Finding the biaxial strain in the (0001) plane at which Cu3Au3Sn2 (P-6m2) attains a chosen density

The aim here is to find at which biaxial strain in the (0001) plane the density of Cu3Au3Sn2 (P-6m2) comes to 12.19 g/cm³, within 0.01 g/cm³. I answer this with PET-OMat-S calculations in UPET 0.3.1. Calculations can be carried out only at the following settings: -1, 0, +1 and +2 %.

The first run, at 0 %, gave 12.10 g/cm³.

The value obtained so far was too low. Since stretching a crystal usually lowers its density, I chose -1 % as the next setting, which gave 12.19 g/cm³. This lies within the tolerance around the target of 12.19 g/cm³, so I ended the search after two runs.